# Mean nearest-neighbour distance screening of crystals that contain arsenic against a target value

Using UPET 0.3.1 with PET-MAD-S 1.6+D3(BJ), the mean nearest-neighbour distance is calculated for candidates from 16 crystals that contain arsenic, one at a time, until one reaches 2.5873 Å within 0.0090 Å.

The table below lists the known mean atomic mass of each candidate.

```
candidate    structure  mean atomic mass (u)
AuAsF4            Cmmm                    58
In5As3P2          Imm2                    86
GaIn2SbAs2        Imm2                    95
AlIn2As3          P3m1                    80
AlInAs2          P-4m2                    73
WAsBr           P6_3mc                   113
Y4As2S3          P-6m2                    67
AlInSbAs        Pmn2_1                    85
CdGeAs2          I-42d                    84
Al2Ga2InAs5        R3m                    68
Ga4AsP3             Pm                    56
GaAlAs2         Pmn2_1                    62
GaAlAs2         Pmc2_1                    62
Al5As3P2          Imm2                    42
Ga5As3P2          Imm2                    64
GaAl3As4         P-43m                    56
```

For crystals that contain arsenic, previous results indicate that the mean nearest-neighbour distance is mostly larger where the mean atomic mass is higher, and the search makes use of this. First to be calculated is GaAlAs2 (Pmn2_1), with a mean nearest-neighbour distance of 2.4429 Å. The result lies below the target. The next choice, AlIn2As3, has a higher mean atomic mass of 80 u and gives 2.5310 Å. Drawing a straight line through the two latest results gives a mean atomic mass of about 92 u. GaIn2SbAs2, with 95 u, is the nearest of those remaining and gives 2.5893 Å. This is the crystal that was sought, and the search ends here.